### Biaxial strain in the (100) plane needed to reach a target volume per atom in Ti2TaPd3Ge3 (Amm2)

We look for the biaxial strain in the (100) plane at which the volume per atom of Ti2TaPd3Ge3 (Amm2) equals 15.539 Å³, allowing a tolerance of 0.040 Å³. The answer comes from calculations with r2SCAN in VASP 6.6.1. For this question, results exist at -1.5, 0, +1.5 and +3 % only.

Run one is made at −1.5 %. It gives 15.411 Å³. The value so far is too low. Since stretching a crystal usually gives it more volume, the next setting to try is +1.5 %, which gives 15.830 Å³. A linear estimate from the last two results puts the target near −0.6 %. We run the closest available setting, 0 %, and obtain 15.632 Å³. Between −1.5 % and 0 %, two adjacent settings, the computed value passes 15.539 Å³, but neither result is within the tolerance. 0 % is the closer one, with 15.632 Å³. Interpolating linearly, the target would be reached at about −0.6 %.